Calculations with PBE in GPAW 26.7.0 are used to search 10 crystals that contain indium for one with a mean nearest-neighbour distance of 1.87 Å, within 0.02 Å. Only one candidate is calculated at a time.

The following table gives the known mean atomic mass of every candidate.

\begin{tabular}{lrr}
\hline
candidate & structure & mean atomic mass (u) \\
\hline
AlInF6 & R-3 & 32.0 \\
LiInS2 & I-42d & 46.5 \\
AlGa2InAsP3 & Pm & 56.1 \\
InAg2Au & P3m1 & 131.9 \\
In2TeN & R-3m & 92.8 \\
InAu & P4/mmm & 155.9 \\
Sc3InFe2S8 & R-3m & 44.1 \\
Ga2InSb2As & Imm2 & 95.5 \\
InCu3 & Cu3Au type & 76.4 \\
InBiO2 & P6\_3/mmc & 88.9 \\
\hline
\end{tabular}

The selection is guided by earlier results for crystals that contain indium, in which a higher mean atomic mass mostly accompanies a larger mean nearest-neighbour distance.

InAu is calculated first. The result is 2.98 Å.

As the result is too high, AlInF6 is taken next, its mean atomic mass of 32.0 u being lower. The calculation gives 1.87 Å.

This crystal is therefore the one sought, and the search is ended.